**SiGeSn2O8 (Cmmm): volume per atom controlled by pressure**

For SiGeSn2O8 (Cmmm), the pressure is sought at which the volume per atom equals 10.686 Å³ within 0.020 Å³. All runs use SevenNet-0 in SevenNet 0.13.0. Runs exist for 0, 2, 4 and 8 GPa only.

The first run, at 8 GPa, gives 10.328 Å³.

The value so far is too low. Since pressure lowers the volume per atom, the next setting is 4 GPa, on the side this points to. It gives 10.497 Å³.

Drawing a straight line through the two latest results puts the target near −0.5 GPa. At 0 GPa, the nearest setting, the result is 10.686 Å³.

That result meets the target of 10.686 Å³ within the tolerance, so no further runs are needed.